We calculate the elastic constant C33 of 13 crystals of space group R-3m one by one with MEAM in LAMMPS until one reaches 72 GPa within 10 GPa. For each candidate, the mean nearest-neighbour distance is already known from earlier calculations:

\begin{tabular}{lr}
\hline
candidate & mean nearest-neighbour distance (Å) \\
\hline
CoNi3 & 2.4902 \\
CrCo3 & 2.4957 \\
Cu3Pt2 & 2.5973 \\
Mn2Fe3Co3 & 2.4697 \\
Mg & 3.1931 \\
CoCu3 & 2.5353 \\
Cu4Pt & 2.5619 \\
MnCoNi6 & 2.4230 \\
Fe4Ni & 2.5385 \\
FeCoNi6 & 2.4141 \\
CuAg & 2.6843 \\
MgAl & 3.0078 \\
Al4Co & 2.5843 \\
\hline
\end{tabular}

The search relies on earlier results for crystals of space group R-3m, in which a larger mean nearest-neighbour distance mostly comes with a lower elastic constant C33. Our first calculation, for Fe4Ni, yields an elastic constant C33 of 283 GPa. The result is too high, so we move to a crystal with a larger mean nearest-neighbour distance: Mg, with 3.1931 Å. It gives 70 GPa. This is the crystal in question, and the search ends after two runs.